We searched 12 crystals that contain nitrogen for a crystal whose minimum direct gap equals 3.4 eV to within 0.1 eV, calculating one candidate at a time with PBEsol+D3(BJ) in GPAW. Structural relaxation had been carried out beforehand with PBEsol, and those structures were used without change.

The search was guided by the known mean atomic mass of each candidate, given in the table below.

| candidate | structure | mean atomic mass (u) |
|---|---|---|
| ZnSiN2 | R3m | 30 |
| Al2GaInN4 | Pm | 37 |
| ZnGeN2 | Pna2_1 | 42 |
| Al2InSbN4 | Pm | 43 |
| AlGa5P4N2 | Cm | 44 |
| MgBe2N2 | P-3m1 | 14 |
| Al7GaN8 | Cm | 23 |
| AlIn2N3 | Cm | 50 |
| NaN3 | C2/m | 16 |
| Si3N4 | Fd-3m | 20 |
| Al3Ga5N8 | P3m1 | 34 |
| GaAlN2 | Cm | 31 |

For crystals that contain nitrogen, previous results indicated that a higher mean atomic mass was mostly accompanied by a smaller minimum direct gap. This trend was used to choose the next candidate.

For ZnGeN2, the first crystal calculated, the result was 1.9 eV.

Since the value fell short of the target, the next candidate had a lower mean atomic mass. This was GaAlN2 (31 u), which gave 3.0 eV.

According to a linear estimate, the target corresponded to a mean atomic mass of about 27 u. The next candidate was ZnSiN2 (30 u), which gave 0.7 eV.

The rule of thumb failed for ZnSiN2, whose result lay further from the target. The mean atomic mass alone was therefore not decisive, and the search went on. As the last result was too low, the search moved to a lower mean atomic mass and took MgBe2N2 (14 u), giving 5.1 eV.

A linear estimate from the two most recent results put the target near a mean atomic mass of 20 u. The closest remaining candidate was Si3N4, with 20 u, which yielded 3.3 eV.

This matched the target of 3.4 eV within the tolerance, so this crystal was the one being looked for.